**Searching crystals that contain lutetium for a given degree of spin polarisation near the Fermi level**

The question addressed here is which of 9 crystals that contain lutetium reaches a degree of spin polarisation near the Fermi level of 98.8 %, allowing a deviation of 3.0 %. Candidates were calculated singly with PBE in FLEUR. The geometries were taken from an earlier relaxation performed with PBEsol.

The following table gives the previously known mean atomic mass for every candidate.

| candidate | structure | mean atomic mass (u) |
|---|---|---|
| LuMn2 | cubic Laves | 94.95 |
| LuVHg | I4mm | 142.17 |
| CaLu2CrO6 | R-3 | 53.80 |
| LuMnRh2 | Heusler | 108.93 |
| LuCo3Ag2 | P6/mmm | 94.58 |
| EuLuCl6 | P-6 | 67.45 |
| LuCo2 | cubic Laves | 97.61 |
| DyLuFe4 | F-43m | 93.48 |
| LuFe2Pb2 | I4/mmm | 140.21 |

In earlier results for crystals that contain lutetium, crystals with a higher mean atomic mass have mostly shown a lower degree of spin polarisation near the Fermi level. This observation is used to choose among the candidates.

A first calculation on LuMn2 yields 31.6 %. The value lies below the target. CaLu2CrO6, whose mean atomic mass is lower at 53.80 u, is therefore calculated next and gives 100.0 %. This is the crystal that was looked for, and the search concludes after two runs.